## Biaxial strain in the (0001) plane needed for a given in-plane stress in WN (WC type)

This entry records a search for the biaxial strain in the (0001) plane at which WN (WC type) attains an in-plane stress of -8.81 GPa to within 2.00 GPa, using PET-MAD-S 1.6 in UPET 0.3.1. Calculations for this entry are available only at -3, -1.5, +1.5 and +3 %.

Starting at +1.5 %, the calculation gives 7.27 GPa. Given that more stretching needs more tensile stress, a result that is too high calls for a move toward -1.5 %. The run there gives -9.70 GPa. This result lies within the tolerance, and the search ends.